## Finding the biaxial strain in the (110) plane at which MgCd4Ag5 (P4/mmm) reaches a target density

We seek the biaxial strain in the (110) plane at which the density of MgCd4Ag5 (P4/mmm) reaches 9.56 g/cm³ within 0.02 g/cm³, using calculations with PBEsol in VASP. Runs exist for -3, -2, -1 and 0 % and for no other setting.

A first run at 0 % gives 9.33 g/cm³. As stretching a crystal usually lowers its density and the result so far is too low, the search moves to -2 %, giving 9.57 g/cm³. The result matches the target of 9.56 g/cm³ within tolerance, and no further runs are needed.